Searching crystals that contain nitrogen for a chosen Young's modulus

To find which of 12 crystals that contain nitrogen reached a Young's modulus of 117.65 GPa, within 10.00 GPa, candidates were calculated singly with PET-OMAD-S+D3(BJ) in UPET 0.3.1. The table below shows the formation energy for every candidate, taken from earlier calculations.

| candidate | structure | formation energy (eV/atom) |
|---|---|---|
| ScIn2N3 | Cmc2_1 | -0.65 |
| Zn3GaBN4 | Cc | -0.19 |
| Sn3N4 | I-43d | 0.10 |
| GaInBN3 | Cm | -0.46 |
| GaIn2AsN2 | Imm2 | -0.12 |
| Zn6AlGa2BN8 | P1 | -0.28 |
| Y2Sc2AlN5 | R3m | -1.88 |
| YSc4N5 | Immm | -2.15 |
| AlGa3InN5 | Cm | -0.43 |
| Zr3Si3N8 | P-6 | -1.25 |
| GaBAsN | P-6m2 | 0.18 |
| Y3Sc2InN6 | P-3m1 | -1.71 |

Among crystals that contain nitrogen, a higher formation energy had mostly gone together with a lower Young's modulus in earlier results. The search made use of this.

The calculation for GaInBN3, the first candidate, gave 169.29 GPa.

That was too high, so the next candidate had a higher formation energy: GaIn2AsN2, with -0.12 eV/atom. It gave 114.24 GPa.

This was the crystal in question, since its value lay within the tolerance of the target.